The aim of this series of runs is to find the biaxial strain in the (0001) plane at which the density of GaBP2 (R3m) reaches 3.666 g/cm³, within 0.010 g/cm³. Each run is a PBE calculation in Quantum ESPRESSO 7.5. Calculations in this data set can be run only at -1.6, -0.8, 0, +0.8 and +1.6 %, and no intermediate settings are available.

The search begins at -0.8 %, where the result is 3.720 g/cm³. The result up to here was too high. Given that stretching a crystal usually lowers its density, the appropriate next setting was +0.8 %, and it gave 3.623 g/cm³. According to a linear estimate based on the last two runs, the target is reached at about +0.09 %. The nearest available setting is 0 %, where the result is 3.671 g/cm³. That result lies close enough to the target of 3.666 g/cm³, and no further runs were needed.